We searched for the share of Ge replaced by In that gave GeO2 (rutile) a lattice parameter a of 4.436 Å, within 0.007 Å. The calculations used PBEsol in GPAW. The available settings were 0, 6.25, 12.5 and 25 %. No others could be used.

The search began at 25 %, which gave 4.565 Å. The first run sat at the edge of the available settings, and its value came out too high. That left one side to search. 6.25 % came next and gave 4.469 Å. That moved toward the target, but too little. We went further, to 0 %. It gave 4.435 Å. That met the tolerance. The search was over after three runs.